### Finding the isotropic strain that gives TiO2 (anatase) a target energy above the undeformed crystal

This search looks for the isotropic strain that brings the energy above the undeformed crystal of TiO2 (anatase) to 19 meV/atom, to within 2 meV/atom, using PBE calculations in the unnamed plane-wave code. Runs are available only at the following settings: +0.6, +1.2, +1.8, +2.4 and +3 %.

The initial run is made at +1.2 % and gives 8 meV/atom. It is known that the energy rises as the crystal is deformed further. As the value so far is too low, +2.4 % is the appropriate next setting. It yields 33 meV/atom. Since the runs at +1.2 % and +2.4 % bracket the target, the next run is placed at +1.8 %. The result is 19 meV/atom. The result matches the target 19 meV/atom within the tolerance, so no further runs are needed.